## Search for a transverse speed of sound target among crystals of two elements

Among 12 crystals of two elements, a crystal is sought whose transverse speed of sound is 1.4 km/s ± 0.1 km/s. Candidates are calculated one by one with r2SCAN in GPAW.

The mean nearest-neighbour distance of each candidate is known from earlier calculations and is listed below.

```
candidate           mean nearest-neighbour distance (Å)
ScCo (CsCl type)                                  2.688
TaFe3 (Fm-3m)                                     2.570
ZnS (rock salt)                                   2.532
TaW (Cmmm)                                        2.779
SiGe7 (Amm2)                                      2.433
YPt2 (cubic Laves)                                2.862
MnAg3 (Cu3Au type)                                2.896
MnB2 (P6/mmm)                                     1.921
SnSe (rock salt)                                  3.006
RuAs2 (Pnnm)                                      2.456
CaPb3 (Cu3Au type)                                3.473
HgTe (zinc blende)                                2.847
```

For crystals of two elements, earlier results indicate that the transverse speed of sound is mostly lower where the mean nearest-neighbour distance is larger. The search uses this as a guide.

TaW is calculated first. Its transverse speed of sound is 2.1 km/s. The value is above the target, which calls for a larger mean nearest-neighbour distance. SnSe, at 3.006 Å, gives 2.3 km/s. The result for SnSe runs counter to the expected trend and moves away from the target, which shows that more than the mean nearest-neighbour distance is involved. Further candidates are calculated. Since the value lies above the target, CaPb3 is chosen for its larger mean nearest-neighbour distance of 3.473 Å. It yields 1.4 km/s. This is the crystal sought. The search is complete after three runs.